# Which strain along [001] under uniaxial stress brings Au (fcc) to the wanted transverse strain

Here is how I looked for the strain along [001] under uniaxial stress that brings the transverse strain of Au (fcc) to 0.7 %, within 0.1 %. All runs used EAM in LAMMPS 22 Jul 2025. For the setting itself, the options are limited to -1.6, -0.8, +0.8 and +1.6 %.

At -0.8 %, the first result was 0.4 %.

With the current value too low, and given that a crystal that is stretched in one direction usually shrinks across it, the sensible next step was -1.6 %. It produced 0.7 %. That meets the target: at -1.6 %, the value is 0.7 %. It took two runs.